### Films with (110) faces selected by electron affinity

Calculations with r2SCAN in the unnamed code, carried out for one candidate at a time, are used to find which of 10 films with (110) faces has an electron affinity of 4.32 eV within 0.10 eV.

The table below lists the band gap of each candidate, taken from earlier calculations.

```json
[
  {"candidate": "In2AsP(110)", "crystal structure": "–", "film": "8 Å, As at the surface", "band gap (eV)": 1.5},
  {"candidate": "Cs4TlCl5(110)", "crystal structure": "I4", "film": "22.7 Å", "band gap (eV)": 4.6},
  {"candidate": "NbBiO4(110)", "crystal structure": "Cmc2_1", "film": "7.6 Å", "band gap (eV)": 2.9},
  {"candidate": "GeSn4Te5(110)", "crystal structure": "I4", "film": "13.9 Å", "band gap (eV)": 1.0},
  {"candidate": "SiGeO4(110)", "crystal structure": "C222_1", "film": "15.0 Å", "band gap (eV)": 5.0},
  {"candidate": "CuCl(110)", "crystal structure": "zinc blende", "film": "7.5 Å", "band gap (eV)": 2.0},
  {"candidate": "Cd2Ge2As3N(110)", "crystal structure": "–", "film": "8 Å, N at the surface", "band gap (eV)": 0.8},
  {"candidate": "InAgS2(110)", "crystal structure": "Pna2_1", "film": "10.6 Å", "band gap (eV)": 1.1},
  {"candidate": "Cs3AlF6(110)", "crystal structure": "Fm-3m", "film": "13.0 Å", "band gap (eV)": 5.9},
  {"candidate": "MgO(110)", "crystal structure": "rock salt", "film": "16.4 Å", "band gap (eV)": 2.8}
]
```

Among films with (110) faces, a larger band gap has in earlier results mostly gone together with a smaller electron affinity, and the selection follows this relation.

The first candidate is Cs4TlCl5(110), with an electron affinity of 0.57 eV. A result below the target calls for a crystal with a smaller band gap. The next candidate, Cd2Ge2As3N(110) (0.8 eV), gives 4.32 eV. The result matches the target of 4.32 eV within the tolerance, so this is the crystal that was looked for.